Problem: find one of 15 crystals that contain sulfur with a band gap of 1.7 eV, allowing 0.2 eV. Calculations use mBJ in VASP, one candidate at a time. All structures had been relaxed with PBEsol before these calculations were made. Each candidate's mean atomic mass, known in advance, is given below.

```
candidate     structure  mean atomic mass (u)
MgZn2Se2S         I-4m2                 57.51
Y6AlGaCd2S14         P3                 54.33
Pb4SeS3            R-3m                125.49
MgS              P6_3mc                 28.18
NaVS3               R3c                 34.02
Mg4Zn4Se3S5         R3m                 47.25
Cs4H4Se3SO16         P1                 37.88
MnHgS2               Cm                 79.91
Zn4Te2SeS            C2                 78.47
MgCdS2               Cm                 50.21
ZnCd3Se2S2         P3m1                 78.08
Zn4Te2SeS          Amm2                 78.47
Mg3ZnS4            Cmmm                 33.32
Na4Mg2SeS3         Fmm2                 31.57
PbPS3            P2_1/c                 66.87
```

The choice is guided by a trend seen in earlier results for crystals that contain sulfur: a higher mean atomic mass mostly comes with a smaller band gap.

The first run concerns Y6AlGaCd2S14 and gives 3.1 eV.

The result exceeds the target. We therefore choose Zn4Te2SeS (C2), whose mean atomic mass is higher (78.47 u), and obtain 2.2 eV.

This result is too high. A crystal with a higher mean atomic mass is tried next. That is MnHgS2, with a mean atomic mass of 79.91 u. It gives 1.6 eV.

The search therefore ends with this crystal.